Calculations with PBE+D3(BJ) in the unnamed plane-wave code are used to answer one question: at which share of Br replaced by I does BeBr2 (Ibam) reach a mean nearest-neighbour distance of 2.19 Å, within 0.01 Å? Runs can only be made at 0, 25, 50, 75 and 100 %.

We start at 25 %. The result is 2.23 Å.

Too high. Since one run gives no direction, the next run is at 50 %, and it yields 2.26 Å.

The last change went the wrong way. The next setting, 0 %, lies on the other side and yields 2.19 Å.

We are now within the tolerance, and the search is complete.